Which of 12 crystals of space group P4/mmm that contain oxygen comes to a Young's modulus of 181.5 GPa, within 4.0 GPa, was determined through successive MACE-MPA-0 calculations in MACE, one candidate per run.

For each candidate, the mean nearest-neighbour distance had already been calculated. These values are as follows.

```
candidate   mean nearest-neighbour distance (Å)
BaSrNb2O6                                2.2175
NaLaSn2O6                                2.1961
BaNb2PbO6                                2.2368
Sr2NbPbO6                                2.2358
LiTi2BiO6                                2.0899
EuSnSO2                                  2.3270
GdTiSO2                                  2.2033
CsNaNb2O6                                2.2111
KYHf2O6                                  2.2030
NaLaZr2O6                                2.2393
La3Ti2AlO9                               2.0920
ZrTiPb2O6                                2.1774
```

The choice was guided by earlier results for crystals of space group P4/mmm that contain oxygen, in which a larger mean nearest-neighbour distance usually accompanied a lower Young's modulus.

The first candidate is KYHf2O6, whose Young's modulus comes out as 216.2 GPa.

As the value is above the target, NaLaZr2O6 is chosen next for its larger mean nearest-neighbour distance of 2.2393 Å, and it gives 182.5 GPa.

Its result meets the target of 181.5 GPa within the tolerance, which identifies it as the crystal sought.